**Finding the pressure that gives AlAgS2 (I-42d) a chosen lattice parameter a**

At which pressure does the lattice parameter a of AlAgS2 (I-42d) reach 5.588 Å, within 0.003 Å? This section answers the question with PBEsol calculations in GPAW 26.7.0. The runs can only be made at the following settings: 0, 1, 2 and 3 GPa.

A first calculation at 0 GPa yields 5.632 Å. At this point the value is too high. It is known that pressure usually shortens the lattice parameters, so the search moves to 2 GPa. The result there is 5.590 Å. That is close enough to 5.588 Å, and no further runs are needed.